Which of these 9 crystals that contain nickel has a longitudinal speed of sound of 6.015 km/s, within 0.100 km/s? We calculate the longitudinal speed of sound for one candidate at a time, using MACE-MPA-0 in MACE. Earlier calculations give us the mean nearest-neighbour distance of every candidate, listed here:

\begin{tabular}{lrr}
\hline
candidate & structure & mean nearest-neighbour distance (Å) \\
\hline
Co2NiIr & P4/mmm & 2.54 \\
ZrHfNi8As4 & Cmmm & 2.43 \\
In2Ni3Bi2 & C2/m & 2.66 \\
In2Ni3Cu & P-6m2 & 2.53 \\
NiAu3 & Cu3Au type & 2.85 \\
Al6Ni5Rh & P4/mmm & 2.51 \\
Al3CoNiCu & Amm2 & 2.43 \\
HfV2NiSi4 & Pm & 2.39 \\
NiS & rock salt & 2.37 \\
\hline
\end{tabular}

Earlier results for crystals that contain nickel show that those with a larger mean nearest-neighbour distance mostly have a lower longitudinal speed of sound. We use this to guide our choice.

We begin with In2Ni3Bi2, and the result is 3.148 km/s. Too low. So we look for a smaller mean nearest-neighbour distance and choose NiS, at 2.37 Å. Its result is 6.060 km/s. This crystal meets the target of 6.015 km/s, so no more candidates need to be checked. In total the search took two runs.